# Searching crystals of space group P6_3/mmc for a wanted formation energy

This entry follows a search through 9 crystals of space group P6_3/mmc for a formation energy of −0.34 eV/atom, within 0.05 eV/atom. Each candidate is calculated in turn with SevenNet-l3i5, using SevenNet. Earlier calculations give the mean nearest-neighbour distance of each candidate, listed below.

| candidate | mean nearest-neighbour distance (Å) |
|---|---|
| Ti3Al | 2.825 |
| YAlSe3 | 2.605 |
| Mn2Sn | 2.650 |
| CaNi2Si | 2.469 |
| ZnPb3 | 3.349 |
| NiPdGe | 2.498 |
| Ni3Pd | 2.524 |
| GaInCd2O5 | 2.105 |
| InBiO2 | 2.334 |

Earlier results for crystals of space group P6_3/mmc show that those with a larger mean nearest-neighbour distance mostly have a higher formation energy. This helps decide which candidate to try next. The first candidate is GaInCd2O5, with a formation energy of −1.37 eV/atom. Too low. We move to a larger mean nearest-neighbour distance and try Ti3Al (2.825 Å), which gives −0.33 eV/atom. This is the crystal the search was after, found after two runs.